Which of the crystals of space group Pmmm has the transverse speed of sound I need

I looked for a crystal among 10 crystals of space group Pmmm with a transverse speed of sound of 1.339 km/s, give or take 0.100 km/s. Each candidate was calculated in turn with PET-OMat-S in UPET.

For each candidate, the mean nearest-neighbour distance from earlier calculations is as follows.

| candidate | mean nearest-neighbour distance (Å) |
|---|---|
| Hf2TiNbN4 | 2.2008 |
| Sc2AlGaN4 | 2.1660 |
| CoCuAgPt | 2.6406 |
| Al4NiPtIrRu | 2.5633 |
| NbAlCoNi | 2.5740 |
| CsCdI2Cl | 3.0907 |
| Pb4TeSe2S | 3.0748 |
| AlIrWMo | 2.6493 |
| YSc2InN4 | 2.3164 |
| Mg2Co3Ni3C2 | 2.0412 |

I chose the next candidate using a trend from earlier results for crystals of space group Pmmm: where the mean nearest-neighbour distance is larger, the transverse speed of sound is mostly lower. The search starts at Pb4TeSe2S, whose transverse speed of sound is 1.667 km/s. To bring the value down I chose CsCdI2Cl, with a larger mean nearest-neighbour distance (3.0907 Å). It gives 1.341 km/s. This is the crystal I was looking for, so the search ends here.